At which biaxial strain in the (110) plane does the volume per atom of RuWMoO9 (P4mm) come to 14.09 Å³, within 0.03 Å³? This is answered with calculations in UPET, using PET-OMat-S. We can run calculations at the following settings only: -1, 0, +1 and +2 %.

We begin with a run at 0 %. This gives 13.83 Å³.
At this point the value is too low. The relevant fact is that stretching a crystal usually gives it more volume. This points to +1 % as the next setting. The run gives 13.99 Å³.
The last two runs define a straight line. That line meets the target at about +1.6 %. The next run is at the nearest available setting, +2 %, and gives 14.16 Å³.
No available setting meets the target. The results for +1 % and +2 % lie on either side of 14.09 Å³. Both miss the tolerance. The closest is +2 %, which gives 14.16 Å³. Straight-line interpolation puts the target at about +1.6 %.